# Identifying a crystal with a prescribed Fermi velocity among crystals of space group R3m

Which of 9 crystals of space group R3m has a Fermi velocity of 2.508 ×10⁵ m/s, within a tolerance of 0.200 ×10⁵ m/s? To answer this, the Fermi velocity of individual candidates is calculated in turn with LDA in GPAW. The crystal structures used in these calculations had previously been relaxed with PBEsol. Values of the mean atomic mass, available beforehand for every candidate, are collected in the table below.

```
candidate  mean atomic mass (u)
NbSiC2                     36.3
HfMoSiC                    78.6
KTiPCl                     38.3
NbWC                       96.3
TiCrCN                     31.5
InAgTeS                    95.6
HfTaSiC                    99.9
KTiPBr                     49.5
KTiPI                      61.2
```

Among crystals of space group R3m, a higher mean atomic mass has generally been found to accompany a higher Fermi velocity in earlier results. The selection of candidates is guided accordingly.

As the first candidate, KTiPI is calculated, yielding a Fermi velocity of 1.115 ×10⁵ m/s. The result is below the target, which points to a crystal with a higher mean atomic mass. For InAgTeS, with a mean atomic mass of 95.6 u, the value obtained is 5.287 ×10⁵ m/s. Drawing a straight line through the two most recent results, the target corresponds to a mean atomic mass of roughly 72.7 u. Among the candidates left, HfMoSiC, with 78.6 u, lies closest, and its calculation gives 3.602 ×10⁵ m/s. After three runs, the search ends without a match. The results so far, read together with the rule that guided the search, place the wanted crystal at a mean atomic mass between 61.2 u and 78.6 u. However, none of the remaining candidates falls within this interval. The closest result was that of HfMoSiC, at 3.602 ×10⁵ m/s, against a target of 2.508 ×10⁵ m/s.